The task is to find the share of Mo replaced by Co at which WMo3 (P2/m) has a volume per atom of 15.782 Å³, within 0.200 Å³, using MACE-MPA-0 calculations in MACE. Runs are possible at 0, 33.3, 50, 83.3 and 100 %, and at no other settings.

Starting at 50 %, the calculation gives 13.826 Å³. Since the result falls short and one run cannot tell the direction, another run at 0 % is made. The result is 15.762 Å³. With that, the target of 15.782 Å³ is met within the tolerance after two runs.